### Finding the pressure for a target minimum direct gap in GeSn3O4 (Cm)

For GeSn3O4 (Cm), the pressure is varied until the minimum direct gap reaches 2.306 eV, within 0.008 eV. Each value comes from HSE06@PBE in GPAW. The crystal structures were relaxed beforehand with rev-vdW-DF2. Settings available for runs: 0, 1.5, 3 and 6 GPa. Intermediate values are not covered.

The search begins at 0 GPa, with a result of 2.481 eV. 1.5 GPa is tried next and gives 2.324 eV. It was the only direction left, because the first run used an extreme setting and its value was too high. The change was in the right direction but too small. A run at 6 GPa yields 2.140 eV. With the target between 1.5 GPa and 6 GPa, 3 GPa is the next setting. The result is 2.304 eV. This meets the target of 2.306 eV within tolerance, and the search ends after four runs in total.